**Dependence of the maximum zone-centre phonon frequency without LO shift of MoSnS4 (P-6m2) on the biaxial strain in the (0001) plane and choice of a working point**

For MoSnS4 (P-6m2), the biaxial strain in the (0001) plane is to be found at which the maximum zone-centre phonon frequency without LO shift comes to 416.58 cm⁻¹ ± 1.00 cm⁻¹. Each setting is calculated with LDA in CP2K 2026.2. Calculations are available only at the following settings: -0.75, 0, +0.75 and +1.5 %.

At 0 %, the starting point, the calculation gives 429.49 cm⁻¹. This is too high. One run does not show which way to move, so a second run is made at +1.5 %. It gives 416.03 cm⁻¹. The result lies close enough to the target of 416.58 cm⁻¹, and the search stops after two runs.